## Finding a crystal with a target effective hole mass among single layers

This search asks which of 8 single layers reaches an effective hole mass of 0.43 mₑ, with a tolerance of 0.01 mₑ. The calculations use PBE in PySCF 2.15.1 and treat the candidates one by one. The geometry of each crystal was taken from a previous relaxation, which used PBEsol as its method. Before we start, it helps to look at what earlier calculations tell us. The following table gives the band gap for each candidate.

| candidate | band gap (eV) |
|---|---|
| Ge4TeSeS2 | 0.95 |
| Pb4TeSeS2 | 1.19 |
| Mo2Se3S | 1.61 |
| AlGaTl2Te2Se2 | 0.84 |
| AlGaIn2Te2Se2 | 1.26 |
| W3MoTe8 | 1.21 |
| Sn4TeSeS2 | 0.88 |
| Sn2Se3S | 0.82 |

Earlier results for single layers show that those with a larger band gap mostly have a larger effective hole mass as well, and we can use this to guide our choice. We begin with Mo2Se3S, whose effective hole mass comes out as 0.64 mₑ. To bring the value down toward the target, we pick a crystal with a smaller band gap, namely Pb4TeSeS2 with 1.19 eV. It yields 0.21 mₑ. That falls short of the target, so we move to a larger band gap and calculate AlGaIn2Te2Se2 (1.26 eV). The result is 0.23 mₑ. This is where the search finishes, and it finishes without finding the crystal we wanted. From what we have learned so far, and following the rule behind the search, its band gap ought to fall between 1.26 eV and 1.61 eV. None of the remaining candidates has a band gap in that interval, so no further runs are needed. For reference, the best result came from AlGaIn2Te2Se2, at 0.23 mₑ.